### Ge2N2O (Imm2): finding the strain along [010] under uniaxial stress that gives the wanted uniaxial stress

We want the uniaxial stress of Ge2N2O (Imm2) to be 3.8 GPa, give or take 0.5 GPa. The setting we change is the strain along [010] under uniaxial stress. Each run is a PET-MAD-S 1.6 calculation in UPET. Keep the available settings in mind. They are -3, -1.5, +1.5 and +3 %, and nothing in between.

At +3 %, the first run gives 4.8 GPa.

With the value too high, we look to what we know: more stretching needs more tensile stress. This points to +1.5 %, which gives 2.5 GPa. Here the search ends without a match. Between the neighbouring settings +1.5 % and +3 %, the results bracket 3.8 GPa. Neither is close enough. The closer one is +3 %, at 4.8 GPa. A straight-line estimate puts the target at roughly +2.3 %.